Which of 9 crystals that contain aluminium has a maximum zone-centre phonon frequency without LO shift of 647.7 cm⁻¹, within 10.0 cm⁻¹? The maximum zone-centre phonon frequency without LO shift is calculated for one candidate at a time, with PET-OMat-S in UPET 0.3.1.

Known beforehand is the mean atomic mass of each candidate:

| candidate | structure | mean atomic mass (u) |
|---|---|---|
| V2AlFe3 | P4/mmm | 49.4 |
| AlFeAs2O6 | R3m | 32.9 |
| Al7CuRu8 | I4/mmm | 66.3 |
| Al2GaPN2 | P2_1 | 30.4 |
| TiAl2Ag | P4/mmm | 52.4 |
| Na2Al2SiAs | P4mm | 33.8 |
| Al8Ag2PtRu | C2 | 60.6 |
| Al2NiAgSn2 | P-6m2 | 76.3 |
| Al4CuIr | P4/mmm | 60.6 |

A rule from earlier results applies to crystals that contain aluminium. Those with a higher mean atomic mass mostly have a lower maximum zone-centre phonon frequency without LO shift. So the mean atomic mass guides the choice.

1. For V2AlFe3, the first candidate, the calculation gives 374.8 cm⁻¹.
2. Too low. We move to a lower mean atomic mass and pick Al2GaPN2 (30.4 u). The result is 648.2 cm⁻¹.

This is within the tolerance. It is the crystal we were looking for.